Goal: find which of 11 crystals that contain indium has a maximum zone-centre phonon frequency without LO shift of 734.5 cm⁻¹, within 20.0 cm⁻¹. The maximum zone-centre phonon frequency without LO shift is calculated for one candidate at a time with MACE-MPA-0 in MACE.

For guidance, the known mean atomic mass of all candidates:

| candidate | structure | mean atomic mass (u) |
|---|---|---|
| Li4GaIn2Sb | R-3m | 56 |
| Al2GaIn3Sb6 | P-4m2 | 100 |
| AlIn3N4 | P-43m | 53 |
| In4AsP3 | R-3m | 78 |
| In2Si3O9 | P6_3/mcm | 33 |
| Ga2In4As3P3 | Cm | 76 |
| Sc2AlInO6 | P-6m2 | 33 |
| Ba3Zr3In2C2 | P-4m2 | 94 |
| YSc4In3N8 | Pm | 45 |
| BaAlInO4 | R3m | 49 |
| AlInAu6 | P4/mmm | 165 |

For crystals that contain indium, earlier calculations found a lower maximum zone-centre phonon frequency without LO shift mostly where the mean atomic mass is higher. The next candidate is picked on that basis. A first calculation for In4AsP3 gives 231.1 cm⁻¹. Since the value is too low, In2Si3O9 is tried next for its lower mean atomic mass of 33 u. It gives 1047.8 cm⁻¹. The last two results give a linear estimate of about 50 u for the mean atomic mass. Among the remaining crystals BaAlInO4 is closest, at 49 u. It gives 722.0 cm⁻¹. Close enough to 734.5 cm⁻¹, so this crystal is the one looked for.